A crystal of the required minimum direct gap among crystals of three elements

The exercise asked which of 9 crystals of three elements had a minimum direct gap of 4.55 eV, within 0.10 eV. The minimum direct gap was calculated with PBE in FLEUR MaX-R8.1, one candidate at a time. All crystal structures had been relaxed beforehand with LDA. The table below listed the candidates with their mean atomic mass, which was known before the search began.

```
candidate     structure  mean atomic mass (u)
Ba2TiO4          I4/mmm                 55.22
NaLi2Sb         Heusler                 39.66
CuAuO              Cmme                 92.17
HfPdSn     half-Heusler                134.54
ZnCdSe2           P-4m2                 83.93
Li2LuCl5           I4/m                 45.76
ScAlO3              R32                 23.99
ZrHf3O8           P-4m2                 62.89
YTaO4             P-4m2                 55.64
```

Among crystals of three elements, earlier results showed that the minimum direct gap was mostly smaller where the mean atomic mass was higher. The search followed this trend.

Starting with ZnCdSe2, we found a minimum direct gap of 0.97 eV.

The value lay below the target, so the search moved to a lower mean atomic mass. For ScAlO3, with 23.99 u, the calculation gave 4.62 eV.

The value was close enough to 4.55 eV, and the search stopped with this crystal.